## Which thickness of a film with (001) faces gives MgZnO2 (I4_1/amd) the electron affinity I want

I wanted the thickness of a film with (001) faces at which MgZnO2 (I4_1/amd) has an electron affinity of 3.20 eV, to within 0.01 eV. To find it, I ran PBEsol in VASP. I have 4.3, 6.4, 8.5 and 10.6 Å to choose from when setting up runs, and nothing in between.

First run: 10.6 Å, result 3.15 eV. The next run uses 8.5 Å and gives 3.19 eV. I chose it because the first run, made at the extreme setting, gave a result that was too low, so only settings on one side were left. That is within the tolerance, so the search ends here.